Let's find the share of Sc replaced by Al at which the lattice parameter c of Sc3InN4 (C2/m) hits 5.2739 Å, within 0.0200 Å. We use UPET with PET-OMat-S for each run. The list of possible settings is short: 0, 33.3, 66.7 and 100 %. Nothing outside that list can be run.

First we try 0 %. The result is 5.5861 Å. Starting at the edge of the available settings gave a value above what we want. Nothing lies past that edge, so the search can only continue inward, with 33.3 %. That run gives 5.4580 Å.

Putting a straight line through the last two results puts the target at roughly 81 %. The closest setting is 66.7 %, and there we get 5.4389 Å. We keep going in the same direction, to 100 %, since the last step didn't reach the target. The result is 5.2656 Å. This result is close enough to the target of 5.2739 Å, which ends the search.